# The strain along [001] under uniaxial stress at which YC2 (I4/mmm) attains a given density

At what strain along [001] under uniaxial stress does the density of YC2 (I4/mmm) come to 4.545 g/cm³, within 0.005 g/cm³? This is settled by calculations with PET-OMat-S in UPET 0.3.1. No settings other than -3, -2, -1 and 0 % were accessible to the calculations.

The initial run at 0 % yields 4.477 g/cm³. The value so far is too low. Since stretching a crystal usually lowers its density, the next setting is -2 %, which gives 4.548 g/cm³. The search thus ends after two runs, the target of 4.545 g/cm³ being met within the tolerance. Interpolation between the runs puts exactly 4.545 g/cm³ at about -1.92 %.